The band gap should be 4.682 eV, within 0.200 eV. Candidates: 13 crystals of four elements, calculated in turn with HSE06+D3 in VASP.

The table lists the mean nearest-neighbour distance of each candidate, taken from earlier calculations.

```
candidate           mean nearest-neighbour distance (Å)
HC4IN (P-1)                                      1.3684
Y2Bi2Te3S3 (Pm)                                  2.7922
Ga7InTe3Se5 (P3m1)                               2.5207
Sb6Te3Se4S2 (P-1)                                2.6815
H4SeCN2 (P2_1/c)                                 1.1605
Bi6Te3Se4S2 (C2/m)                               2.8593
Ga2Bi2Te3S3 (Pm)                                 2.6344
AlSnPS (P3m1)                                    2.4197
Bi4TeSe3S2 (Cm)                                  2.8733
HC4NCl (P-1)                                     1.3143
H4SeCN2 (Pmc2_1)                                 1.1598
H4CN2O (P-42_1m)                                 1.0738
Bi6Te3Se2S4 (Cm)                                 2.8409
```

Among crystals of four elements, a larger mean nearest-neighbour distance has mostly gone with a smaller band gap in earlier results. The search uses this to pick candidates.

The search starts at Bi6Te3Se2S4, which gives a band gap of 1.734 eV.

The result is too low. Moving to a smaller mean nearest-neighbour distance, HC4IN at 1.3684 Å gives 2.025 eV.

To bring the value up, H4CN2O is chosen for its smaller mean nearest-neighbour distance (1.0738 Å). Result: 6.692 eV.

Linear estimate: target near mean nearest-neighbour distance 1.2007 Å. H4SeCN2 (P2_1/c), at 1.1605 Å, is closest among those left and gives 4.902 eV.

Above target. Next is HC4NCl, with a larger mean nearest-neighbour distance of 1.3143 Å: 2.365 eV.

The search ended without a match. Based on the results so far and the search rule, the wanted crystal should have a mean nearest-neighbour distance between 1.1605 Å and 1.3143 Å, but none of the untried candidates falls in that range. The closest result was that of H4SeCN2 (P2_1/c), at 4.902 eV.